Target: an isotopically pure lattice thermal conductivity at 300 K of 52 W/(m K) for AlAgO2 (P6_3/mmc), within 1 W/(m K). Setting varied: pressure. Each run is calculated with PET-OMat-S in UPET. The workflow accepts 0, 2, 4 and 8 GPa as settings and no others.

The first run, at 0 GPa, gives 35 W/(m K). Only settings on one side of the first run remain, since that run sat at the end of the range and fell below the target. Running 4 GPa gives 43 W/(m K).

A straight line through the last two runs reaches the target at about 8.5 GPa. The nearest available setting is 8 GPa, which gives 52 W/(m K). The target of 52 W/(m K) is met within the tolerance after three runs.